My aim was to find a crystal among 11 crystals of space group R3m with a maximum zone-centre phonon frequency without LO shift of 255 cm⁻¹, allowing a deviation of 20 cm⁻¹. Each candidate was calculated separately with PBE in GPAW 26.7.0.

The table below lists the mean nearest-neighbour distance of each candidate, taken from earlier calculations.

| candidate | mean nearest-neighbour distance (Å) |
|---|---|
| AlSbAs2 | 2.547 |
| YScN2 | 2.147 |
| LiBTe2 | 2.338 |
| Al2CS | 2.047 |
| ZnHgS2 | 2.416 |
| CuAgBr2 | 2.540 |
| GaSbAs2 | 2.573 |
| Si6SnC | 2.180 |
| TaGaC2 | 2.033 |
| Li4Mg2GaAu | 2.800 |
| Cu3AuSO | 1.960 |

My choice was guided by a trend in earlier results for crystals of space group R3m: those with a larger mean nearest-neighbour distance mostly have a lower maximum zone-centre phonon frequency without LO shift.

The search started with Si6SnC, whose maximum zone-centre phonon frequency without LO shift turned out to be 543 cm⁻¹. Because the result was too high, I looked for a larger mean nearest-neighbour distance and chose GaSbAs2 at 2.573 Å. I got 267 cm⁻¹. I took this crystal as the answer, having made two runs.